One of 10 films with (001) faces with an ionisation energy of 7.57 eV, within a tolerance of 0.10 eV, is sought. The candidates are calculated in turn with PBEsol, using VASP 6.6.1. Values of the band gap are available from earlier calculations for all candidates and are summarised in the following table.

| candidate | crystal structure | film | band gap (eV) |
|---|---|---|---|
| CsAgCl2(001) | – | 11 Å, Ag at the surface | 2.7 |
| Cs2O(001) | Pnnm | 6.3 Å | 0.2 |
| CaSe(001) | rock salt | 11.8 Å | 2.1 |
| MoPbO4(001) | I4_1/a | 12.0 Å | 2.5 |
| Bi2O3(001) | Pccn | 5.6 Å | 1.6 |
| AlN(001) | rock salt | 8.1 Å | 3.4 |
| BeInN(001) | Cmce | 5.0 Å | 0.9 |
| MgWO4(001) | P2/c | 7.4 Å | 2.8 |
| RbReO4(001) | I4_1/a | 13.0 Å | 4.2 |
| SrCuO2(001) | Cmcm | 3.9 Å | 0.4 |

In earlier results for films with (001) faces, the ionisation energy mostly rises with the band gap, a larger band gap going with a higher ionisation energy. This trend guides the selection.

The first candidate is Cs2O(001), for which an ionisation energy of 1.68 eV is obtained. A crystal with a larger band gap is needed because the last value is too low. The choice falls on RbReO4(001) (band gap 4.2 eV), which gives 7.53 eV. Since this value lies within the tolerance, the crystal is identified as the one that was sought, two runs having been made in all.